# Finding the pressure that gives HfN (rock salt) a chosen bulk modulus

We want the bulk modulus of HfN (rock salt) to come to 264.3 GPa, within 0.2 GPa, and ask which pressure achieves this. The answer comes from PET-OMAD-S calculations in UPET 0.3.1. We can carry out runs at 0, 3, 6 and 12 GPa and at no other settings.

The first run, at 0 GPa, gives 263.7 GPa. Starting at an end of the range gave a value that was too low. That leaves a single direction to search in, and the next choice is 3 GPa. It yields 263.9 GPa.

The last step went the right way but not far enough, so we go on to 12 GPa. This gives 301.1 GPa. Since 3 GPa and 12 GPa bracket the target, the next run is at 6 GPa, between the two. The result is 264.4 GPa. That is close enough to the target of 264.3 GPa, so we stop.